**Search over biaxial strain in the (110) plane for a given strain normal to the plane of Sn (diamond)**

This part of the data set records a search for the biaxial strain in the (110) plane that brings the strain normal to the plane of Sn (diamond) to −0.610 %, to within 0.070 %, using calculations with PET-OMat-S in UPET. Because runs are possible only at -1, -0.5, +0.5 and +1 %, any setting outside this list lies beyond what the data set can address.

A first calculation at +0.5 % returns −0.319 %. The value so far was too high, and since a crystal that is stretched in a plane usually gets thinner across it, the search moved to +1 %, which gave −0.602 %. This is within the tolerance of the target, so the search ended here after two runs.